The aim is to find the pressure at which the volume per atom of HgS (zinc blende) reaches 26.5 Å³, to within 0.2 Å³. Calculations with PBE in the unnamed code are used for this. The choice of setting is confined to -2, -1, 0, 0.9, 2.1, 4.5, 15, 22.5 and 30 GPa.

Starting at 0 GPa gives 26.9 Å³. So far the value is too high. It is known that pressure lowers the volume per atom. Accordingly, 2.1 GPa is tried next and gives 25.9 Å³. The straight line through the two most recent runs meets the target at about 0.84 GPa. At 0.9 GPa, the nearest setting, the result is 26.4 Å³. That meets the target of 26.5 Å³ within the tolerance, and the search stops after three runs.